### What biaxial strain in the (001) plane gives ZrHfO4 (Cmmm) the wanted band gap

Target for ZrHfO4 (Cmmm): a band gap of 6.540 eV, within 0.008 eV. I vary the biaxial strain in the (001) plane and calculate each setting with PBE0@PBE in GPAW. I did not relax the structures with the method used for these numbers. They were relaxed with PBEsol first. I can only run the calculations at -3, -2, -1 and 0 %.

At 0 % the first run gives 6.404 eV.

The first run already sat at an end of the available settings and gave a value that is too low. Only one direction is left to try. I took -2 %, which gives 6.535 eV.

That is within the tolerance, so I stop here after two runs.